Pressure as a handle on the elastic constant C11 of SiGe (zinc blende)

Using PET-OMAD-S in UPET, we vary the pressure for SiGe (zinc blende) until its elastic constant C11 comes to 127.0 GPa, within 1.0 GPa. Only the settings 0, 1.5, 3, 4.5 and 6 GPa are available for runs.

We start at 0 GPa and obtain 121.0 GPa. An extreme setting was used first, and the result was too low. The remaining candidates all lie on one side of it. Next is 1.5 GPa, with a result of 127.2 GPa.

That is close enough to the target of 127.0 GPa, and the search stops. By interpolation, the setting for exactly 127.0 GPa is about 1.45 GPa.